### Search among crystals of space group C2/m for a given density

Target: a density of 5.4 g/cm³ within 0.3 g/cm³. Candidates: 15 crystals of space group C2/m. Calculations: MACE-MPA-0, MACE, one at a time.

Already available for all candidates is the mean atomic mass:

```
candidate	mean atomic mass (u)
Ca10ZnCdO12	32
Ta4VC5	83
Ca2SnPbO6	50
Mg5HgO6	35
MnFeNi4Pt2	92
Sb4PClO4	62
Mg2SiSn2O8	34
Au4Mo	177
Al3Ag	47
Ni3Sn4	93
Ge3SnTe2Se2	94
ZrHfSn2O8	53
LaTaSn2O6	65
Sr2RuSnO6	49
Ba3IrO6	70
```

For crystals of space group C2/m, earlier results indicate that mean atomic mass and density mostly rise together: a higher mean atomic mass usually means a higher density. The next candidate is picked on this basis.

First, Ba3IrO6. Result: 6.6 g/cm³.

The result exceeds the target. Next: Sb4PClO4, whose mean atomic mass is lower (62 u). Result: 5.4 g/cm³.

The result matches the target 5.4 g/cm³, so this is the crystal looked for. The search stops after two runs.